Target minimum optical phonon frequency for ScAl2 (cubic Laves): search over the pressure

For ScAl2 (cubic Laves), the pressure is to be found at which the minimum optical phonon frequency comes to 169.2 cm⁻¹, with a tolerance of 0.8 cm⁻¹. The runs are done with PBEsol in VASP 6.6.1. No settings other than 0, 2.5, 5 and 10 GPa are accessible for the runs.

The first run is made at 0 GPa, and 159.6 cm⁻¹ is obtained. Too low a value was returned by the first run, made at an extreme setting. This left settings on a single side, of which 2.5 GPa was taken next. It gave 164.4 cm⁻¹.

About 5.0 GPa is obtained as a linear estimate from the last two runs. 5 GPa is the nearest setting available, and 168.7 cm⁻¹ is found there. With this, the target of 169.2 cm⁻¹ is met within the tolerance, and the search is ended.